For Ru (hcp), we search for the pressure that brings the lattice parameter c to 4.234 Å within 0.001 Å. Each run is a PBEsol calculation in VASP. Only the settings 0, 1.5, 3 and 4.5 GPa can be computed, and the search is restricted to these values.

Our starting point is 0 GPa, which gives 4.250 Å. The result so far is too high, and pressure usually shortens the lattice parameters. On that basis the search continues with 3 GPa, which returns 4.240 Å. From the last two runs, a linear estimate gives about 4.8 GPa. At 4.5 GPa, the nearest available setting, the result is 4.234 Å. Since this is within the tolerance, we stop here.